We search for the pressure that brings the maximum atomic spin moment of AlCoCu (Imma) to 0.849 μB. The tolerance is 0.005 μB. All runs use PBEsol in GPAW 26.7.0. Calculations can be done for 0, 4, 8 and 12 GPa and for no other setting.

The search begins with a run at 0 GPa, which gives 0.954 μB. The first run at an extreme setting gave a value that was too high. This leaves settings on one side only. We therefore try 4 GPa. The result is 0.910 μB.

A straight line through the last two runs reaches the target at about 9.5 GPa. The nearest available setting is 8 GPa. It gives 0.876 μB. A straight line through the two latest points suggests 11.2 GPa. Running at 12 GPa, as close as the settings allow, gives 0.846 μB. This is close enough to the target of 0.849 μB. The search is complete.